Finding a crystal with a target longitudinal speed of sound among crystals of three elements

The aim is to find, among 10 crystals of three elements, one with a longitudinal speed of sound of 3.2 km/s to within 0.2 km/s. I compute the longitudinal speed of sound for one candidate at a time using MACE-MPA-0+D3(BJ) in MACE.

Earlier calculations give the volume per atom for each candidate, as summarised below.

```
candidate  structure  volume per atom (Å³)
Sb4Te3S3      P2_1/m                  28.8
SiSn3C4        P-43m                  14.5
Lu2Si2O7      P2_1/m                  12.2
Si3GeO8         P2/m                   8.3
InAgSe2        P-4m2                  27.8
GeC3O8            C2                   9.2
In5AsP4        I-4m2                  26.5
Hf3Si3N8          Pm                  13.1
ScInN2          Imma                  11.9
NaBiO3           R3c                  13.4
```

In earlier results for crystals of three elements, candidates with a larger volume per atom mostly showed a lower longitudinal speed of sound. I choose the next candidate accordingly.

I start with In5AsP4, whose longitudinal speed of sound comes out as 4.7 km/s. With the result above the target, I move to Sb4Te3S3, whose volume per atom of 28.8 Å³ is larger. The calculation gives 2.4 km/s. Drawing a straight line through the two most recent results, I place the target at a volume per atom of about 28.0 Å³. Among those left, InAgSe2 (27.8 Å³) lies nearest and gives 3.2 km/s. This crystal is the one sought, as its value is close enough to 3.2 km/s to meet the tolerance.